This entry seeks the biaxial strain in the (100) plane at which SiGeO4 (Cmmm) has a minimum direct gap of 2.5 eV. A deviation of 0.1 eV is accepted. The runs use PBE in SIESTA 5.4.2. Runs are available only at the following settings: -1, -0.5, 0, +0.5 and +1 %.

The search starts at 0 %. The value there is 2.2 eV. The target is higher. With one run only, the way to go is unclear. The next run is at +1 %. It gives 1.9 eV.

A straight line through the last two runs reaches the target at about -1.00 %. The nearest available setting is -1 %. It gives 2.5 eV. The result matches the target of 2.5 eV within the tolerance. The search stops after three runs.

Every run is listed in the table that follows. The rows keep the order in which the runs were made.

```
strain (%)  minimum direct gap (eV)
0                               2.2
1                               1.9
-1                              2.5
```